We searched for the biaxial strain in the (0001) plane at which MgZn3S4 (P3m1) had a minimum direct gap of 3.557 eV, allowing a deviation of 0.005 eV. All runs used HSE06 in VASP. The structures used here came from an earlier relaxation with PBEsol. We restricted ourselves to -1.5, -0.75, 0, +0.75 and +1.5 %, because no calculations could be carried out at any other setting.

Our first run was at 0 %. It gave 3.584 eV. That was too high. To learn which way the value changed, we ran a second calculation at +1.5 %, which gave 3.501 eV. A linear estimate from the last two runs put the target near +0.49 %. We used +0.75 %, the closest setting we could take, and obtained 3.557 eV. That result fell within the tolerance of the target, and we ended the search after three runs.